# Finding the biaxial strain in the (001) plane at which SiSe2 (Ibam) reaches a target minimum optical phonon frequency

I ask at which biaxial strain in the (001) plane the minimum optical phonon frequency of SiSe2 (Ibam) reaches 53.5 cm⁻¹, within 1.0 cm⁻¹, and answer this with r2SCAN+D3(BJ) calculations in GPAW. For this question I was limited to -3, -1.5, 0, +1.5 and +3 %.

A first calculation at 0 % results in 49.9 cm⁻¹. This is too low, and a single run does not show which direction to take, so I run a second calculation at +1.5 %. It gives 44.9 cm⁻¹.

Following a straight line through the last two runs, the target should lie near −1.1 %. The nearest available setting, −1.5 %, gives 56.3 cm⁻¹. No setting met the target. The target of 53.5 cm⁻¹ lies between the results for −1.5 % and 0 %, which are neighbouring settings, but neither result is within the tolerance. The closest is −1.5 %, with 56.3 cm⁻¹. A linear interpolation between the two suggests the target would be reached at about −0.8 %.